We look for the isotropic strain that brings the volume per atom of TlCl (CsCl type) to 28.86 Å³, allowing a deviation of 0.20 Å³. Each run uses PBE in the unnamed plane-wave code. Only the settings -3, -2.5, -2, -1.5, -1, -0.5, 0, +0.5, +1, +1.5, +2.5 and +3 % are available for the runs, so the answer has to be one of these.

The first run, at 0 %, gives 29.66 Å³. It is known that a stretched lattice has more volume per atom. Since the value so far is too high, this points the search toward −2 %, and that setting gives 27.92 Å³.

A straight line through the last two runs reaches the target at about −0.92 %. The nearest available setting is −1 %, which gives 28.78 Å³. No more runs are needed, since this result is within the tolerance of the target.

To close, the runs are gathered in one table, kept in the order in which they were made.

| strain (%) | volume per atom (Å³) |
|---|---|
| 0 | 29.66 |
| −2 | 27.92 |
| −1 | 28.78 |